In this section, the biaxial strain in the (0001) plane was sought at which the density of states near the Fermi level of Pt6RhIr (P-6m2) reached 1.440 states/eV per atom to within 0.010 states/eV per atom. The runs were made with r2SCAN+D3(BJ)+SOC in the unnamed code. All structures used here had first been relaxed with r2SCAN. Calculations could be performed at -3.6, -2.4, -1.2 and 0 %, and at these settings alone.

The search began at 0 %, where the value came out at 1.544 states/eV per atom. The first run used the extreme setting at one end of the available range, and its value was already too high. Only settings on one side of it could therefore bring the value down, and the next run used -2.4 %, which gave 1.359 states/eV per atom. A straight line through the last two runs reached the target at about -1.3 %. The nearest available setting was -1.2 %, which gave 1.446 states/eV per atom. Since the value was within the tolerance, the search concluded, having required three runs in all.